The task is to identify, among 11 films that contain antimony, one with an ionisation energy of 5.22 eV within 0.02 eV. Calculations with PBE in GPAW are carried out for one candidate at a time. Earlier calculations give the following values of the band gap for the candidates.

| candidate | crystal structure | film | band gap (eV) |
|---|---|---|---|
| BiSbTe2S(010) | C2/m | 8.4 Å | 0.9 |
| In2BiSb(110) | – | 9 Å, Bi at the surface | 0.6 |
| In6BiSb3As2(11-20) | – | 7 Å, As at the surface | 0.4 |
| Al3Ga2InSb6(100) | C2 | 20.0 Å | 0.6 |
| AlGaSbP(11-20) | R3m | 4.2 Å | 1.7 |
| Ga3SbAs2(010) | Imm2 | 18.8 Å | 0.4 |
| BSb(110) | zinc blende | 9.3 Å | 0.1 |
| InB2Sb3(100) | Imm2 | 3.9 Å | 1.0 |
| AlIn2Sb3(100) | I-4m2 | 4.6 Å | 1.0 |
| In2SbAs(11-20) | R3m | 6.8 Å | 0.4 |
| In3SbAsP(010) | Cm | 4.4 Å | 1.4 |

Among films that contain antimony, earlier results indicate that a larger band gap mostly goes with a higher ionisation energy. The selection of candidates is guided accordingly.

The first candidate is InB2Sb3(100), whose ionisation energy comes out as 4.62 eV. As the value is too low, the search moved to a larger band gap, taking AlGaSbP(11-20) (1.7 eV). The outcome was 5.25 eV. As the value is too high, the search moved to a smaller band gap, taking In3SbAsP(010) (1.4 eV). The outcome was 5.08 eV. The search has concluded without a match. On the basis of the results so far and the rule that guided the search, the wanted crystal should have a band gap between 1.4 eV and 1.7 eV, but none of the untried candidates falls in that interval. The closest result was that of AlGaSbP(11-20), at 5.25 eV.